## Selecting from crystals of space group P2_1 by formation energy

Using r2SCAN+D3(BJ)-ATM in the unnamed code, we calculate the formation energy of 8 crystals of space group P2_1 one at a time until we find one that reaches −3.32 eV/atom within 0.10 eV/atom. The mean atomic mass of each candidate is known beforehand and is listed below.

\begin{tabular}{lr}
\hline
candidate & mean atomic mass (u) \\
\hline
SiGeN2O & 28.9 \\
TeH6C8 & 15.3 \\
H6C8S & 8.9 \\
TiSiN2O & 24.0 \\
H6C8O & 7.9 \\
H6SeC8 & 12.1 \\
YNbO4 & 41.0 \\
YTaO4 & 55.6 \\
\hline
\end{tabular}

For crystals of space group P2_1, earlier results suggest that the mean atomic mass and the formation energy tend to move in opposite directions: a higher mean atomic mass mostly comes with a lower formation energy. This helps us choose among the candidates. Our first choice is H6C8S, for which we obtain −0.06 eV/atom. Since the result is too high, YTaO4 comes next. Its mean atomic mass of 55.6 u is higher. The calculation gives −3.51 eV/atom. Since the value is too low, the search turns to a lower mean atomic mass, choosing YNbO4 (41.0 u). It gives −3.39 eV/atom. That falls within the tolerance, so the search ends here with this crystal after three runs.